### Screening crystals of the CdI2 type for a target net spin moment per atom

Our question: which of 8 crystals of the CdI2 type has a net spin moment per atom of 0.36 μB, within 0.05 μB? We calculate the net spin moment per atom for one candidate at a time, with rVV10 in the unnamed code. Before we start, here is the density of states near the Fermi level of each candidate, taken from earlier calculations.

```
candidate  DOS within 0.2 eV of the Fermi level (states/eV per atom)
VSe2                                                            0.54
TiCl2                                                           0.76
VS2                                                             0.57
Al2Co                                                           0.60
FeBr2                                                           0.99
VTe2                                                            0.88
FeI2                                                            1.11
ReTe2                                                           0.72
```

Among crystals of the CdI2 type, a higher density of states near the Fermi level mostly goes with a larger net spin moment per atom. This guides our choice.

First up: TiCl2. We get a net spin moment per atom of 0.11 μB. With the result below the target, the search moved to VTe2, whose density of states near the Fermi level is higher at 0.88 states/eV per atom, and obtained 0.39 μB. This crystal meets the target, 0.36 μB, and we stop after two runs.